The question is at which strain along [010] under uniaxial stress the band gap of MgGeN2 (Pna2_1) comes to 2.70 eV, within 0.01 eV. It is settled by WC calculations run in GPAW 26.7.0. Geometries come from an earlier relaxation with PBEsol. Runs are possible only at 0, +1, +2 and +3 %.

The first run, at 0 %, gives 2.79 eV.
The first run used an extreme setting and gave a value that is too high, so only settings on one side remain. Next is +2 %, which gives 2.70 eV.
Close enough to 2.70 eV, and the search stops here.